**Which pressure gives the wanted volume per atom for AgAuPdBi (R-3m)**

The task is to find the pressure at which the volume per atom of AgAuPdBi (R-3m) reaches 18.9 Å³, within 0.1 Å³. Calculations with PBE in the unnamed plane-wave code answer it. Only 0, 5, 10 and 20 GPa can be used. Other settings are not available for runs.

At 0 GPa, the first calculation gives 19.8 Å³. So far the result is too high. Since pressure lowers the volume per atom, the search moves to 10 GPa. That run gives 18.3 Å³. A linear estimate from the last two runs points to about 6.0 GPa. The closest setting that can be used is 5 GPa. The result there is 18.9 Å³. That is close enough to 18.9 Å³. No further runs are needed.